Searching crystals that contain aluminium for a target formation energy

Among 8 crystals that contain aluminium, we look for one with a formation energy of −0.2559 eV/atom ± 0.0600 eV/atom. Candidates are calculated one by one with PBEsol in VASP 6.6.1. Earlier calculations give the volume per atom of each candidate:

| candidate | volume per atom (Å³) |
|---|---|
| AlIn4As4P (Imm2) | 26.45 |
| TiAlCo (half-Heusler) | 16.07 |
| Al4AsP3 (P-4m2) | 21.06 |
| ScAl5In2N8 (P2/m) | 9.74 |
| AlIn2Sb2P (Imm2) | 29.35 |
| Y2Sc6AlGaN10 (P1) | 11.46 |
| Ti3Nb3Al2C4 (P3m1) | 12.73 |
| Mg6ScAl2GaO12 (Pm) | 11.18 |

Earlier calculations on crystals that contain aluminium show volumes per atom and formation energies rising mostly together: a larger volume per atom tends to come with a higher formation energy. The search relies on this.

1. The first calculation, for Mg6ScAl2GaO12, gives a formation energy of −2.7053 eV/atom.
2. This is too low, so the next candidate has a larger volume per atom: AlIn2Sb2P, at 29.35 Å³. It gives −0.1186 eV/atom.
3. The last two results, joined by a straight line, point to a volume per atom of roughly 28.39 Å³. Among those left, AlIn4As4P is closest at 26.45 Å³, and its result is −0.2407 eV/atom.

This crystal is the match, and the search concludes.